## Determination of the biaxial strain in the (100) plane that sets the volume per atom of Cu3Ag3Sn2 (Pmm2)

This search looks for the biaxial strain in the (100) plane that gives Cu3Ag3Sn2 (Pmm2) a volume per atom of 16.046 Å³, allowing 0.020 Å³. All runs are done in SIESTA with PBEsol. The available settings are restricted to -1.5, -0.75, 0, +0.75 and +1.5 %.

Starting point: +0.75 %, with a result of 16.405 Å³. −0.75 % is chosen next because the value so far is too high and stretching a crystal usually gives it more volume. It gives 16.172 Å³. Fitting a straight line to the last two results puts the target near −1.56 %. The run is made at −1.5 %, the nearest available setting, and gives 16.058 Å³. The value is within the tolerance. The search ends.